### Screening crystals that contain osmium for a crystal with a given formation energy

Using PBE in GPAW 26.7.0, we compute the formation energy of 10 crystals that contain osmium one by one until a candidate reaches 0.36 eV/atom within 0.07 eV/atom.

The following table gives the known mean atomic mass of each candidate.

| candidate | mean atomic mass (u) |
|---|---|
| CdOs4PbB4 (Cmmm) | 112.4 |
| TaOsBi2O8 (I-4) | 76.4 |
| Sr2TiOsS6 (I4/m) | 60.6 |
| TaOsAs2O8 (I-4) | 54.1 |
| Os2B3C (Pmn2_1) | 70.8 |
| OsSi (P2_13) | 109.2 |
| GaOs3 (P6_3/mmc) | 160.1 |
| Ba2CaOsO6 (Fm-3m) | 60.1 |
| CaCu3Os4O12 (Im-3) | 59.2 |
| AlOs2W (Heusler) | 147.8 |

Among crystals that contain osmium, earlier results indicate that the mean atomic mass and the formation energy mostly rise together, with a higher mean atomic mass pointing to a higher formation energy. This guides the search.

CaCu3Os4O12 comes first, with a calculated formation energy of -0.98 eV/atom.

Since the result is too low, the next candidate has a higher mean atomic mass. CdOs4PbB4 (112.4 u) gives 0.30 eV/atom.

The value matches the target of 0.36 eV/atom within the tolerance, so this crystal ends the search after two runs.